**Screening crystals of two elements for a given density**

Here is how I searched 15 crystals of two elements for a density of 11.14 g/cm³, to within 0.40 g/cm³. Each candidate was calculated separately with r2SCAN in VASP 6.6.1.

The mean atomic mass is already known for every candidate, and I list it below.

| candidate | structure | mean atomic mass (u) |
|---|---|---|
| YbTe | rock salt | 150.32 |
| NbCd3 | Cu3Au type | 107.53 |
| Al3Ag | P-6m2 | 47.20 |
| Au7W | Fm-3m | 195.33 |
| MoP | NiAs type | 63.46 |
| Sb2O3 | Pccn | 58.30 |
| Sn2O | CdI2 type | 84.47 |
| Si5Sn | I-4m2 | 43.19 |
| Al3Rh | R-3m | 45.96 |
| TaB2 | P6_3/mmc | 67.52 |
| TaP | I4_1md | 105.96 |
| Ti2V | Cmcm | 48.89 |
| BaO | P4_2/mnm | 76.66 |
| Al3Ru | R-3m | 45.50 |
| FePt | P4/mmm | 125.46 |

For crystals of two elements, previous results suggest that a higher mean atomic mass tends to mean a higher density, and I picked candidates accordingly. For FePt, my first calculation, I got 14.99 g/cm³. The result exceeded the target, and a candidate with a lower mean atomic mass was chosen, Sn2O at 84.47 u. This gave 7.21 g/cm³. A linear estimate from the two latest results gives a mean atomic mass near 105.18 u. I picked TaP, whose mean atomic mass of 105.96 u is closest, and found 11.17 g/cm³. That makes this the crystal I was after, matching 11.14 g/cm³ closely enough.